# Which of the crystals that contain molybdenum comes closest to a target basal-plane phonon-limited resistivity at 300 K?

Among 11 crystals that contain molybdenum, one with a basal-plane phonon-limited resistivity at 300 K of 27.86 μΩ cm, within 1.00 μΩ cm, is to be found. Candidates are calculated one by one with r2SCAN in the unnamed code. For each candidate, the Drude plasma energy is available from earlier calculations, as listed here.

| candidate | structure | Drude plasma energy (eV) |
|---|---|---|
| Ni4Mo | I4/m | 3.26 |
| W2Mo3 | I4/mmm | 7.79 |
| GaMo2C | R3m | 5.07 |
| WMoGeC | P3m1 | 4.03 |
| Mo2P3 | P-6m2 | 2.70 |
| TaMo5 | P4/mmm | 7.25 |
| Pt4Mo | I4/m | 4.06 |
| Nb2Mo3 | I4/mmm | 7.16 |
| W2Mo | P-3m1 | 7.82 |
| WMoSi4 | P4/mmm | 2.47 |
| VMoSiC | P3m1 | 3.72 |

Earlier calculations on crystals that contain molybdenum show that the basal-plane phonon-limited resistivity at 300 K mostly decreases as the Drude plasma energy increases. This rule, which we apply only to crystals that contain molybdenum, guides the choice.

We start with VMoSiC. The calculation gives 67.88 μΩ cm. We are above the target, so we move to W2Mo, with a higher Drude plasma energy of 7.82 eV. Its result is 5.25 μΩ cm. The value falls short, which points to a crystal with a lower Drude plasma energy. For GaMo2C (Drude plasma energy 5.07 eV) the calculation yields 14.48 μΩ cm. The result is below the target. The next candidate should have a lower Drude plasma energy, so we take WMoGeC (4.03 eV) and obtain 34.85 μΩ cm. The linear estimate from the last two results is a Drude plasma energy of about 4.39 eV. We take Pt4Mo, whose Drude plasma energy of 4.06 eV is nearest, and obtain 27.43 μΩ cm. That matches the target of 27.86 μΩ cm, and the search is complete.